# Search over pressure for a chosen maximum zone-centre phonon frequency without LO shift of Al2NiRh (P4/mmm)

The aim was to find the pressure at which the maximum zone-centre phonon frequency without LO shift of Al2NiRh (P4/mmm) reached 400.9 cm⁻¹, within 1.0 cm⁻¹. This was determined by calculations with PBE in VASP 6.6.1. The runs were restricted to the following settings: 0, 1.5, 3, 4.5 and 6 GPa.

The search began at 0 GPa, where the calculation gave 385.0 cm⁻¹.

The first run, at an extreme setting, had fallen short of the target. With only one direction open, 3 GPa came next. Its result was 395.9 cm⁻¹.

From the last two runs, a linear estimate placed the target at roughly 4.4 GPa. The nearest setting available was 4.5 GPa, which gave 401.2 cm⁻¹.

This met the tolerance, and the search stopped after three runs.

The runs were entered in the following table in the order in which they were performed.

```
pressure (GPa),"max. phonon at Γ, no LO shift (cm⁻¹)"
0,385.0
3,395.9
4.5,401.2
```